The task is to find which of 15 crystals that contain aluminium has a band gap of 2.084 eV, within 0.070 eV. The band gap is calculated for one candidate at a time with r2SCAN+D3(BJ) in VASP 6.6.1. All structures were first relaxed with PBE and then used as they were.

We already have the mean atomic mass for all candidates, as listed here.

```
candidate    structure  mean atomic mass (u)
Al2B3Sb5         I-4m2                    70
Al3Ga3As4P2      P-4m2                    54
AlGa4Sb5           R3m                    91
AlGa2Sb3          Imm2                    89
AlCuO2            R-3m                    31
Al3GaSb4          P3m1                    80
InAlN2          P4/mmm                    42
AlInSbAs          Pmm2                    85
GaAlSb2           P3m1                    85
Al2GaAs2N         Imm2                    48
AlGa2InSb4       P-4m2                    96
Al3As2P          I-4m2                    44
AlGa3InP5         Imm2                    51
AlGaIn2N4           Cm                    48
Al3BSb3As          R3m                    66
```

For crystals that contain aluminium, earlier results suggest that the band gap is mostly smaller when the mean atomic mass is higher. The choice of candidates follows this trend.

Our first calculation, for Al2B3Sb5, gives a band gap of 0.241 eV. The result is below the target. We move to a crystal with a lower mean atomic mass, AlCuO2 at 31 u, and obtain 2.109 eV. That settles it after two runs: this crystal is the one we were looking for.